### A search by longitudinal speed of sound among crystals of space group C2 that contain sulfur

We search 14 crystals of space group C2 that contain sulfur for one whose longitudinal speed of sound equals 3.16 km/s within 0.10 km/s. Each candidate in turn gets a calculation with PET-MAD-S 1.6 in UPET.

Earlier calculations give the volume per atom of each candidate, as the following table lists.

```
candidate     volume per atom (Å³)
Ga3InCd2S8                   23.85
Cd4Hg2Te4SeS                 32.56
Li2In2SeS3                   23.63
GaIn3Cd2S8                   25.27
In2Ag2SeS3                   25.35
Nb4P4SeS3                    16.57
ZnCdCu4Sn2S8                 20.54
Ga2Cu2Te3S                   24.96
CdCu2SnSe2S2                 22.84
Nb4P4Se3S                    17.11
In2Ag2Te3S                   31.32
Al2In2Se5S                   22.49
Cd6TeS5                      26.80
In2Ag2TeS3                   26.59
```

Earlier results for crystals of space group C2 that contain sulfur guide the search. In these crystals, the longitudinal speed of sound is mostly lower when the volume per atom is larger.

1. The search starts with Nb4P4SeS3, whose longitudinal speed of sound comes out as 6.28 km/s.
2. This is too high, so the next candidate has a larger volume per atom: In2Ag2Te3S, with 31.32 Å³. It gives 3.22 km/s.

This crystal is therefore the one the search looks for.